# Picking one of the crystals that contain strontium by its minimum direct gap

This page tracks a search through 10 crystals that contain strontium for a minimum direct gap of 3.6 eV within 0.1 eV, with each candidate calculated separately in SIESTA at the optB88-vdW level. Below is the formation energy of every candidate as obtained in earlier calculations.

<table>
<tr><th>candidate</th><th>formation energy (eV/atom)</th></tr>
<tr><td>SrO (zinc blende)</td><td>−3.0039</td></tr>
<tr><td>SrZrO3 (cubic perovskite)</td><td>−3.6997</td></tr>
<tr><td>NaSrSb (half-Heusler)</td><td>−0.9080</td></tr>
<tr><td>SrO (rock salt)</td><td>−3.2513</td></tr>
<tr><td>NaSrAs (half-Heusler)</td><td>−1.0086</td></tr>
<tr><td>Sr2LaNbO6 (Fm-3m)</td><td>−3.2689</td></tr>
<tr><td>KSrZrNbO6 (F-43m)</td><td>−3.3273</td></tr>
<tr><td>SrTiO3 (cubic perovskite)</td><td>−3.6356</td></tr>
<tr><td>BaSrF4 (R-3m)</td><td>−4.4037</td></tr>
<tr><td>BaSrTi2O6 (Fm-3m)</td><td>−3.6015</td></tr>
</table>

To pick candidates, we rely on what earlier results for crystals that contain strontium show: those with a higher formation energy mostly have a smaller minimum direct gap. The first candidate is KSrZrNbO6, and its minimum direct gap comes out as 2.2 eV. Below target. A candidate with a lower formation energy is taken: BaSrF4, formation energy = −4.4037 eV/atom, giving 6.6 eV. A straight line through the last two results puts the target at a formation energy of about −3.6698 eV/atom. Of the remaining candidates, SrZrO3 comes nearest with −3.6997 eV/atom, and it gives 3.6 eV. This crystal meets the tolerance, and the search closes after three runs.